## Finding the pressure that gives AlInAsP (Pmm2) a wanted volume per atom

Using PBEsol in VASP, the volume per atom of AlInAsP (Pmm2) is calculated at several values of the pressure until it comes to 23.088 Å³, within 0.080 Å³. Possible runs are restricted to the settings 0, 1.5, 3 and 6 GPa.

Starting at 0 GPa, the value comes out as 24.025 Å³. The value so far is too high. Since pressure lowers the volume per atom, the next setting should lie on the side that corrects this, so the next run uses 1.5 GPa. It gives 23.537 Å³. A straight line through the last two runs reaches the target at about 2.9 GPa. The nearest available setting is 3 GPa, which gives 23.097 Å³. That is close enough to the target 23.088 Å³, and the search ends after three runs.